# Screening crystals that contain zinc by minimum direct gap

We look among 11 crystals that contain zinc for one whose minimum direct gap is 4.12 eV, to within 0.40 eV. Each candidate is calculated separately with DD-r2SCANH+SOC in the unnamed plane-wave code. The geometries come from an earlier relaxation with r2SCAN, not from the method used for the values.

Known beforehand, the mean atomic mass of the candidates:

```
candidate   structure  mean atomic mass (u)
TiZnF6            R-3                  28.4
Zn2AlAgSe4      I-42m                  72.7
ZnGa2GeN4       I-42m                  41.7
ZnGa2SnN4       I-42m                  47.4
HfZnF6            R-3                  44.7
Mg3ZnGe2O8       R-3m                  29.4
Mg3ZnSi2O8       R-3m                  23.0
HfZnGa2N4       I-42m                  54.9
ZnGa2SiN4       I-42m                  36.1
ZrZnF6            R-3                  33.8
Mg3ZnSn2O8       R-3m                  36.0
```

Earlier results on crystals that contain zinc link the two properties. Where the mean atomic mass is higher, the minimum direct gap is mostly smaller, and this guides which candidate to try. The first crystal calculated is Zn2AlAgSe4. Result: 2.55 eV. The result is below the target, so we move to a lower mean atomic mass. HfZnGa2N4 has 54.9 u and gives 4.29 eV. So this is the crystal we were looking for.